# Finding the strain along [100] under uniaxial stress that gives AlGaAsP (Cm) a chosen density

The question is which strain along [100] under uniaxial stress brings the density of AlGaAsP (Cm) to 3.898 g/cm³, within 0.005 g/cm³. Runs with r2SCAN in the unnamed plane-wave code are used to find it. The available runs cover the settings -1.5, 0, +1.5 and +3 %. No other setting can be run.

Starting at +1.5 %, the calculation returns 3.866 g/cm³.
The last result was too low. The correction follows from the fact that stretching a crystal usually lowers its density. The next run was made at 0 %. This gave 3.897 g/cm³.
The target of 3.898 g/cm³ is met at 0 %, where the result is 3.897 g/cm³.